The biaxial strain in the (100) plane that gives KNaZrN2 (P-4m2) a chosen strain normal to the plane

Runs with SevenNet-l3i5 in SevenNet determine the biaxial strain in the (100) plane at which KNaZrN2 (P-4m2) has a strain normal to the plane of -2.043 %, within 0.300 %. Runs are possible at -2, -1, +1 and +2 % only.

At +2 %, the first calculation gives -3.956 %. So far the result is too low, and a crystal that is stretched in a plane usually gets thinner across it. The next run therefore uses -1 % and yields 1.466 %. A linear estimate from the last two runs puts the target near +0.9 %. The run at +1 %, the closest setting available, gives -2.218 %. This lies within the tolerance, so the search stops here.